**Finding the biaxial strain in the (001) plane that gives MnFe2Pd5Pt2 (P4mm) the wanted volume per atom**

The question addressed here is at which biaxial strain in the (001) plane the volume per atom of MnFe2Pd5Pt2 (P4mm) reaches 13.90 Å³, within 0.02 Å³, and calculations with VASP at the PBEsol level are used to answer it. It should be kept in mind that the available settings are limited to -2.4, -1.6, -0.8 and 0 %.

Starting at 0 %, one obtains 14.03 Å³. The result so far was too high, and since stretching a crystal usually gives it more volume, the next run used -1.6 %, which gave 13.85 Å³.

The last two results, joined by a straight line, point to a setting of about -1.16 %. The nearest one, -0.8 %, gives 13.94 Å³. No available setting satisfies the target of 13.90 Å³. The results for the adjacent settings -1.6 % and -0.8 % lie on either side of it without coming within the tolerance, and the nearer of them, -0.8 %, gives 13.94 Å³. Interpolating linearly between the two suggests that the target would be reached at about -1.16 %.